For MoSeS (single layer), we want a film height of 3.239 Å (within 0.004 Å) and ask which biaxial strain in its plane gives it. Calculations with PBE in CP2K 2026.2 were used to find out. Only the settings -2, -1, 0, +1 and +2 % were possible for the runs.

The first run, at +1 %, gives 3.220 Å. This is lower than we want, and we need a second point to see which way to go. At -1 % we get 3.263 Å. Drawing a straight line through the last two results puts the target near +0.1 %, so we ran the closest available setting, 0 %, and got 3.241 Å. That is within the tolerance, so the search stops here.

All of the runs described so far are summarised in the table below, in the order in which they were made.

```
strain (%)  height (Å)
1                3.220
-1               3.263
0                3.241
```